The aim is to find the biaxial strain in the (0001) plane at which ScGa2InO6 (R3) has a mean nearest-neighbour distance of 1.985 Å, to within 0.001 Å. Calculations were carried out with PBEsol in VASP. Only the following settings can be computed: 0, +0.75, +1.5 and +2.25 %.

Starting at +0.75 %, the calculation returns 1.977 Å.

So far the value is too low. It is known that stretching a crystal usually moves its atoms apart. The search therefore continues with +2.25 %, and the result is 1.992 Å.

From a linear estimate based on the last two runs, about +1.55 % is expected to give the target. The calculation is therefore run at +1.5 % and returns 1.984 Å.

As this lies within the tolerance around the target value, 1.985 Å, the search stops here after three runs.